**Search over pressure for a set volume per atom in Ta (bcc)**

This entry looks for the pressure at which Ta (bcc) has a volume per atom of 17.56 Å³, within 0.07 Å³. The runs use CHGNet 0.3.0 in the chgnet package. The settings that can be computed are 0, 5, 10 and 20 GPa.

At 0 GPa, the first result is 18.36 Å³.

A value that is too high calls for a change of setting. It is known that pressure lowers the volume per atom. This points to 10 GPa. With 10 GPa, the value is 17.55 Å³.

This is within the tolerance of the target. The search ends.

The setting for exactly 17.56 Å³ is about 9.88 GPa, by interpolation between runs.